Which biaxial strain in the (100) plane brings the mean nearest-neighbour distance of Cu2ZnSnSe4 (I-4) to 2.4665 Å, within 0.0005 Å? Calculations with HSE06 in VASP 6.6.1 can answer this. Calculations can only be run at the following settings: -0.5, 0, +0.5 and +1 %.

At 0 %, the calculation gives 2.4591 Å. At this point the result is too low. It is known that stretching a crystal usually moves its atoms apart, so the search moves to +0.5 %. This gives 2.4628 Å. Drawing a straight line through the two most recent points puts the target near +1.00 %, so the next run is at +1 %, the closest setting available, and it yields 2.4663 Å. With the result inside the tolerance, the search stops at this point.